The aim was a mean nearest-neighbour distance of 2.4041 Å for Zr2CS (P6_3/mmc), within 0.0010 Å, by adjusting the biaxial strain in the (11-20) plane. All runs were PBEsol calculations in Quantum ESPRESSO 7.5. We can run at -1.2, 0, +1.2 and +2.4 %, but not at anything in between or beyond those.

The first run, at 0 %, gave 2.3945 Å. Because stretching a crystal usually moves its atoms apart, a value that is too low tells you which side of the range to search. I therefore went to +1.2 % and got 2.4010 Å. That step went the right way but not far enough, so I went further, to +2.4 %, which gave 2.4081 Å. None of the available settings gets within the tolerance. The target of 2.4041 Å sits between the results for +1.2 % and +2.4 %, adjacent settings, and the better of them is +1.2 % with 2.4010 Å. A linear interpolation suggests the target would be reached at about +1.7 %.